The question addressed here is which of 12 crystals that contain magnesium has an elastic constant C33 of 123 GPa, within 7 GPa. The elastic constant C33 is calculated with PBEsol in VASP, one candidate at a time.

For each candidate, the volume per atom has been obtained in earlier calculations. These values are as follows.

\begin{tabular}{lr}
\hline
candidate & volume per atom (Å³) \\
\hline
MgZn5O6 (P31m) & 11.857 \\
Mg2AlAuTe4 (I-42m) & 31.337 \\
MgGeSe3 (R-3) & 22.247 \\
Mg6WTeO12 (R-3) & 10.983 \\
SrMgSi (P4/nmm) & 25.186 \\
LiMg2AlSe4 (I-42m) & 24.601 \\
CaMgSi (P4/nmm) & 22.832 \\
Mg2HgTe3 (P3m1) & 33.798 \\
Cs2Mg2SbP (P4mm) & 31.662 \\
Mg3ScB8 (P6/mmm) & 9.545 \\
NaMgBi (P4/nmm) & 28.477 \\
Mg3As2 (P-3m1) & 21.014 \\
\hline
\end{tabular}

In earlier results for crystals that contain magnesium, the volume per atom and the elastic constant C33 mostly move in opposite directions: a larger volume per atom goes with a lower elastic constant C33. This is used to select candidates.

The first candidate is Mg2AlAuTe4, whose elastic constant C33 comes out as 58 GPa.

As the value falls short of the target, the next candidate is chosen with a smaller volume per atom. This is SrMgSi (25.186 Å³), which yields 72 GPa.

With the value too low, Mg3As2 is chosen next for its smaller volume per atom of 21.014 Å³. Its result is 94 GPa.

This is too low, so a crystal with a smaller volume per atom is taken next: MgZn5O6, whose volume per atom is 11.857 Å³. It gives 207 GPa.

The search ends here without a match. Taken together with the guiding rule, the results so far place the volume per atom of the wanted crystal between 11.857 Å³ and 21.014 Å³, yet none of the untried candidates falls in this interval. The closest result, obtained after four runs, was that of Mg3As2, at 94 GPa.